### Picking one crystal from crystals that contain tantalum by its formation energy

Goal: find which of 15 crystals that contain tantalum has a formation energy of -1.5251 eV/atom, within 0.1000 eV/atom. The formation energy is calculated for one candidate at a time with LDA in SIESTA. Candidates with their known mean atomic mass:

| candidate | structure | mean atomic mass (u) |
|---|---|---|
| Ba2ScTaO6 | Fm-3m | 60 |
| TaAlMoC | P6_3mc | 79 |
| Li2TaNbO6 | P4/mmm | 38 |
| Ti3TaSi8 | C222 | 46 |
| ZrHfTa2W2 | Pmma | 167 |
| TaMo | P4/nmm | 138 |
| ZrTa2C3 | C2/c | 82 |
| TaSbSe4 | Cm | 103 |
| TiTaCN | R3m | 64 |
| TaNbGe2 | R-3m | 105 |
| TaSbC2 | P3m1 | 82 |
| Ta6WB7 | C2/m | 96 |
| Ta3SnS8 | Imm2 | 77 |
| TaWO3 | Cm | 83 |
| Ta2NbN3 | P-6m2 | 83 |

For crystals that contain tantalum, earlier calculations found a higher formation energy mostly where the mean atomic mass is higher. The next candidate is picked on that basis.

1. TaMo is calculated first and gives -0.1444 eV/atom.
2. That is too high, so the next candidate should have a lower mean atomic mass: Ta6WB7, with 96 u, which gives -0.6766 eV/atom.
3. Since the value is too high, Ta3SnS8 is tried next for its lower mean atomic mass of 77 u. It gives -1.0744 eV/atom.
4. A straight line through the last two results puts the target at a mean atomic mass of about 55 u. Of those left, Ba2ScTaO6 comes nearest (60 u) and gives -3.7436 eV/atom.
5. That is below the target, so the next candidate should have a higher mean atomic mass: TiTaCN, whose mean atomic mass is 64 u. It gives -1.4932 eV/atom.

The search ends here, with this crystal as the answer.